Matching the mean nearest-neighbour distance of VMoSi3Ge (Amm2) to a goal through the pressure

At what pressure does the mean nearest-neighbour distance of VMoSi3Ge (Amm2) come to 2.5751 Å, within 0.0008 Å? Calculations with r2SCAN in GPAW answer this. The available settings are limited to 0, 1.5, 3 and 4.5 GPa.

At 0 GPa, the first calculation yields 2.5805 Å. Our current value is too high, and pressure usually brings the atoms closer together. The search therefore moves to 3 GPa, which gives 2.5692 Å. From a straight line through the previous two runs, the estimate is about 1.4 GPa. The next run is at 1.5 GPa, as near to it as we can get, giving 2.5747 Å. The result is close enough to the target, so we are done after three runs.